This entry determines the biaxial strain in the (001) plane at which the strain normal to the plane of SiGe3O8 (P2) reaches 0.43 %, within 0.08 %, using rigid-ion Morse calculations in LAMMPS. Of all possible settings, only -1, -0.5, +0.5 and +1 % are covered by calculations.

Starting at +1 % yields -0.74 %. Given that a crystal that is stretched in a plane usually gets thinner across it, and that the present result is too low, the search continues with -0.5 %. The value there is 0.38 %. With that, the result lies within the tolerance, and the search stops after two runs.